Using PBEsol in VASP, we calculated the heat capacity at 300 K of one candidate at a time, looking among 15 crystals that contain niobium for a value of 19.3 J/(K·mol of atoms) within 0.3 J/(K·mol of atoms). From earlier calculations, the volume per atom was available for all candidates, as shown here.

```
candidate,structure,volume per atom (Å³)
NbP2,C2/m,15.597
NbV,CsCl type,15.268
Nb6IrSn,Pm-3,17.343
NbPd2,Immm,15.230
Ta3Nb,P4/mmm,17.625
NbAlIr2,P4/mmm,14.470
NbB2,P6/mmm,9.092
Nb2Fe2SbAs,P-4m2,15.982
TiNb3C4,Pm-3m,10.756
NbMo,Cmmm,16.263
LiNbO2,P6_3/mmc,9.402
Hf2NbC2N,I4mm,11.522
LuNbO4,I4_1/amd,13.651
Ti3NbH8,Pm-3m,7.162
Ta3NbC4,P4/mmm,10.974
```

Earlier data on crystals that contain niobium showed a larger volume per atom mostly paired with a higher heat capacity at 300 K. The next candidate was chosen with this in mind.

The first candidate was NbB2, whose heat capacity at 300 K came out as 16.5 J/(K·mol of atoms). Since the value was below the target, the search moved to a larger volume per atom with Ta3NbC4, at 10.974 Å³, which gave 18.6 J/(K·mol of atoms). Drawing a straight line through the last two results, we estimated that the target lay at a volume per atom of about 11.601 Å³. The closest remaining candidate was Hf2NbC2N (11.522 Å³), which gave 19.3 J/(K·mol of atoms). The value was close enough to 19.3 J/(K·mol of atoms), and the search stopped with this crystal.